The task is to find the biaxial strain in the (0001) plane at which AlGa4As4P (R3m) has an in-plane stress of 2.4 GPa, to within 0.2 GPa. The calculations use SevenNet-0+D3(BJ) in SevenNet 0.13.0. The available settings are -2, -1, +1 and +2 %, and no others can be used for a run.

The first run, at +1 %, gives 1.2 GPa. So far the result is too low. We know that more stretching needs more tensile stress, and this tells us which side to move to. The next setting is +2 %, and it gives 2.4 GPa. That is within the tolerance, and the search ends here.